The search looks among 13 films that contain strontium for one with an ionisation energy of 6.8 eV ± 0.2 eV. Candidates are calculated one by one with HSE06@PBE in GPAW. All calculations used structures relaxed beforehand with PBE.

The candidates and their band gaps, as obtained in earlier calculations, are as follows.

```
candidate        crystal structure                     film  band gap (eV)
SrCa2F6(110)                  Immm                   13.0 Å            8.5
SrCaBr4(11-20)                R-3m                   10.4 Å            4.8
SrCd2P2(0001)                P-3m1                    7.3 Å            1.4
BaSrO2(11-20)                 R-3m                    9.6 Å            2.8
Sr2SO(11-20)                  R-3m                    5.9 Å            2.5
SrHfCO(11-20)                  R3m                    5.2 Å            0.9
SrMg2Bi2(11-20)              P-3m1                    7.3 Å            1.0
BaSrCl4(110)                     –  10 Å, Sr at the surface            5.8
Sr2MgB2O6(100)                C2/m                    8.0 Å            4.8
SrPbF4(11-20)                 R-3m                    6.3 Å            5.8
Sr2PdO3(100)                  Immm                    3.6 Å            1.8
SrCaGe(001)                   Pnma                   18.4 Å            0.4
Sr4Sb2O(100)                I4/mmm                   10.0 Å            0.9
```

The search draws on a trend seen earlier for films that contain strontium: a larger band gap mostly comes with a higher ionisation energy. We start with Sr4Sb2O(100): 3.1 eV. Below target, so the search moves to SrPbF4(11-20), with a larger band gap (5.8 eV), and obtains 7.1 eV. Since the value is above the target, the next candidate has a smaller band gap: SrCaBr4(11-20) at 4.8 eV, giving 6.8 eV. This crystal fits the requirement within the tolerance, which completes the search after three runs.